The aim here is to find the pressure that gives VSnS4 (Cmmm) a lattice parameter b of 8.146 Å, within 0.005 Å. I ran the calculations with SevenNet-0 in SevenNet 0.13.0. The settings are limited to 0, 1, 2 and 3 GPa, so any run has to use one of them.

My first run was at 0 GPa. It gave 8.212 Å. The value so far is too high. Since pressure usually shortens the lattice parameters, I moved to 2 GPa, which gave 8.144 Å. Since this lies within the tolerance, no further runs were needed. The search took two runs in total. Interpolating between the runs, I estimate that exactly 8.146 Å would be reached at about 1.94 GPa.